The question is at which share of Ge replaced by Si the formation energy of Ge3N4 (P6_3/m) equals −1.2649 eV/atom, to within 0.0500 eV/atom. It is answered by MACE-MPA-0+D3(BJ) calculations carried out in MACE. Runs are available only at the following settings: 0, 33.3, 50, 83.3 and 100 %.

At 0 %, the calculated value is −0.2080 eV/atom. The initial run, at the outermost available setting, gave a value that is too high. One side of the range is left. 50 % is tried next and yields −0.7369 eV/atom. The last two results, joined by a straight line, put the target near 100 %. The run is made at 100 %, the closest available setting, and gives −1.2857 eV/atom. This is within the tolerance, and the search ends.